**Control of the band gap of InAgS2 (Pna2_1) through the thickness of a film with (010) faces**

We sought the thickness of a film with (010) faces at which the band gap of InAgS2 (Pna2_1) reaches 2.4 eV, within 0.1 eV. The band gap was calculated with r2SCAN in VASP. Only 4.1, 8.2, 12.3 and 16.3 Å are available as settings for the runs.

Starting at 12.3 Å, we obtain 1.5 eV. Since the result is too low, we tried 8.2 Å to see the trend. It gives 1.6 eV. We went further in the same direction, to 4.1 Å. This gives 2.3 eV. The search stops here, since the result matches 2.4 eV within the tolerance.